We sought the biaxial strain in the (0001) plane at which the density of states near the Fermi level of BaHfAl6Ni4 (P6/mmm) reached 0.54 states/eV per atom to within 0.01 states/eV per atom, using PBEsol calculations in GPAW. The available runs covered -2.4, -1.2, 0, +1.2 and +2.4 % and no other settings.

We started at -1.2 %, which gave 0.57 states/eV per atom.

The value was above the target, and the direction was not yet known, so we tried +1.2 % next. This gave 0.61 states/eV per atom.

Following a straight line through the previous two runs to about -3.0 %, we ran at the nearest setting, -2.4 %, and obtained 0.54 states/eV per atom.

This was within the tolerance, and the search ended after three runs.